**A search over crystals of space group Pm-3m for a chosen heat capacity at 300 K**

Our goal is a crystal with a heat capacity at 300 K of 23.5 J/(K·mol of atoms), within 0.2 J/(K·mol of atoms), among 9 crystals of space group Pm-3m. With PET-OMAD-S in UPET, we calculate one candidate at a time until we find one. From earlier calculations we know the volume per atom of each candidate, and these values are collected in the table that follows.

| candidate | volume per atom (Å³) |
|---|---|
| Sr4SeS3 | 27.42 |
| Sc3PbB | 19.83 |
| La4As3P | 28.50 |
| Lu3TiH8 | 9.19 |
| ZrTa3C4 | 11.29 |
| Ba4SeS3 | 32.79 |
| Y3SnC | 22.56 |
| Ca4SeS3 | 23.06 |
| Rb4BrCl3 | 36.40 |

Among crystals of space group Pm-3m, earlier results show that the heat capacity at 300 K is mostly higher when the volume per atom is larger, which gives us a sensible order in which to test the candidates. We start with Sc3PbB, whose heat capacity at 300 K comes out as 22.2 J/(K·mol of atoms). That falls short of the target, so we move to Ca4SeS3, which has a larger volume per atom of 23.06 Å³. The calculation gives 23.8 J/(K·mol of atoms). From the last two results, a linear estimate gives a volume per atom of roughly 22.45 Å³. Among the candidates left, Y3SnC is nearest with 22.56 Å³. The result is 22.9 J/(K·mol of atoms). The results collected so far, read together with the rule behind the search, place the volume per atom of the wanted crystal between 22.56 Å³ and 23.06 Å³. Since no candidate that remains untried has a volume per atom in that interval, the search stops here. The nearest value came from Ca4SeS3, which gave 23.8 J/(K·mol of atoms).